For InN (rock salt), the task is to find the pressure at which the maximum zone-centre phonon frequency without LO shift comes to 295.5 cm⁻¹, give or take 3.0 cm⁻¹. The runs were done with PBEsol in GPAW. One thing to be aware of is that the setting cannot be varied freely. Runs are possible at 0, 3, 6 and 12 GPa and at no other values.

Starting at 12 GPa, the value is 337.1 cm⁻¹. Starting at an extreme setting has a useful consequence here: the value was too high, so every remaining candidate lies on the same side. The next run used 6 GPa and returned 309.8 cm⁻¹. If the value changed linearly, the target would be reached near 2.9 GPa. So the next run is at 3 GPa, the nearest setting available, giving 294.7 cm⁻¹. That is within the tolerance, so the search stops here.